For InN (zinc blende), the thickness of a film with (110) faces is sought at which the band gap amounts to 1.175 eV, with a tolerance of 0.040 eV. Calculations with PBE in GPAW serve to find it. The settings open to calculation are restricted to 3.6, 7.1, 10.7 and 14.3 Å.

At 7.1 Å, the first run yields 0.617 eV. The value obtained is too low. To establish which way to go, a further run is carried out at 10.7 Å, which yields 0.408 eV. The last step went in the wrong direction, so the next run is made at 3.6 Å, on the other side. It gives 1.148 eV. This is within the tolerance, and the search ends.